The aim is to find, among 10 crystals of space group P-4m2, one with a minimum direct gap of 1.83 eV (tolerance 0.08 eV). Each candidate is calculated in turn with TPSS in VASP. The input structures are PBEsol-relaxed.

The table lists the candidates and their mean atomic mass, which is known in advance.

```
candidate  mean atomic mass (u)
AlGa2As3                  65.20
LuNbO4                    55.31
GaAlN2                    31.18
ZnCd3Te4                 114.13
CsYCdN2                   72.45
RbYCdN2                   62.96
Cd3HgTe4                 131.03
In2AsP                    83.88
ZrGeO4                    37.98
ZrTiO4                    33.85
```

Earlier results for crystals of space group P-4m2 show that those with a higher mean atomic mass mostly have a smaller minimum direct gap. That guides the choice here.

First candidate: In2AsP, with a minimum direct gap of 0.26 eV. Since the value is too low, a lower mean atomic mass is needed. GaAlN2, with 31.18 u, gives 2.81 eV. A linear estimate through the last two runs gives about 51.43 u in mean atomic mass. The closest candidate not yet run is LuNbO4, at 55.31 u. It gives 2.08 eV. From a straight-line estimate the target should lie at a mean atomic mass of about 63.57 u. Next is RbYCdN2 (62.96 u), giving 1.31 eV. Result after four runs: no hit. Based on the values so far and the search rule, the crystal being sought should have a mean atomic mass between 55.31 u and 62.96 u, but none of the untried candidates falls in that range. Closest was LuNbO4 at 2.08 eV.